The aim here is to find the biaxial strain in the (001) plane at which GeSb (rock salt) attains a mean nearest-neighbour distance of 2.8812 Å, to within 0.0010 Å. The answer comes from calculations with r2SCAN, run in VASP. Within this study, a crystal can be computed at 0, +1, +2 and +3 % only.

The search begins at 0 %, where the result is 2.8850 Å. Since the first run already used an extreme setting and its result came out too high, there was no choice about the direction of the next step. That step was +2 %, with a result of 2.8724 Å. Drawing a straight line through the last two points places the target near +0.6 %. The run is made at +1 %, the nearest possible setting, and returns 2.8812 Å. This meets the target within the tolerance, and three runs were needed in all.